# A survey of films that contain fluorine in pursuit of a target ionisation energy

Calculations with PBEsol in the unnamed code are used to identify which of 9 films that contain fluorine reaches an ionisation energy of 3.2 eV, within 0.2 eV. The candidates are treated one at a time.

The following table gives the band gap for every candidate, taken from earlier calculations.

```
candidate,crystal structure,film,band gap (eV)
La2SeNF(110),C2/m,15.1 Å,2.082
CaF2(010),Pnma,3.6 Å,7.665
Cs2SiF6(110),Fm-3m,6.3 Å,6.515
BaMgF4(010),Cmc2_1,14.6 Å,6.659
LiAgF4(001),P2_1/c,4.0 Å,1.690
LiCu2F5(001),Cmcm,4.9 Å,0.237
Si3SnF(100),–,"13 Å, H-capped, F at the surface",0.633
K2SiF6(110),Fm-3m,5.7 Å,6.924
CaZnBiF(100),P4/nmm,4.2 Å,0.161
```

Previous results for films that contain fluorine reveal that the band gap and the ionisation energy tend to rise together, those with a larger band gap mostly having a higher ionisation energy. This helps to narrow the search. The first candidate is La2SeNF(110), whose ionisation energy comes out as 4.4 eV. The result exceeds the target, and the search turns to a smaller band gap. The choice is CaZnBiF(100), at 0.161 eV, which yields 3.1 eV. This crystal is therefore the one sought, and the search ends here.